## Search for the biaxial strain in the (001) plane that sets the in-plane stress of NiPdGe2 (P2_1/m)

Using PET-MAD-S 1.6 in UPET 0.3.1, runs at several settings of the biaxial strain in the (001) plane are made until the in-plane stress of NiPdGe2 (P2_1/m) lies within 0.200 GPa of 1.642 GPa. The available settings are limited to -1, -0.5, +0.5 and +1 %.

We start at +0.5 %, which gives 0.866 GPa. Given that more stretching needs more tensile stress and that the present value is too low, the next run uses +1 %. Its result is 1.692 GPa. With 1.692 GPa at +1 %, the target of 1.642 GPa is met after two runs. Interpolating between the runs gives about +0.970 % for exactly 1.642 GPa.